BaLiP (P-62m): finding the biaxial strain in the (0001) plane that gives the wanted density

The task: find the biaxial strain in the (0001) plane at which BaLiP (P-62m) has a density of 3.741 g/cm³, within 0.006 g/cm³. We use PBEsol in GPAW for each run. Only a fixed set of settings can be run: 0, +0.8, +1.6 and +2.4 %.

We start at +0.8 %. The result is 3.821 g/cm³. The last value was too high. Since stretching a crystal usually lowers its density, the right move is toward +1.6 %. The result there is 3.783 g/cm³. Draw a straight line through the last two results. It hits the target near +2.48 %. We run at +2.4 %, the closest setting we have, and get 3.745 g/cm³. That falls within the tolerance. We are done after three runs.